Zr3VN4 (Pm-3m), density. Want 6.90 g/cm³, within 0.01 g/cm³. Will scan biaxial strain in the (001) plane. PBE calculations in Quantum ESPRESSO 7.5. Settings are limited to -0.5, 0, +0.5 and +1 %. Other values cannot be run.

At +0.5 % the value is 6.79 g/cm³. 0 % is next, because stretching a crystal usually lowers its density and the value so far is too low. It gives 6.84 g/cm³. By a straight line through the last two points, the target lies at about -0.60 %. The run at -0.5 %, the closest setting available, gives 6.90 g/cm³. That is within the tolerance. We stop here.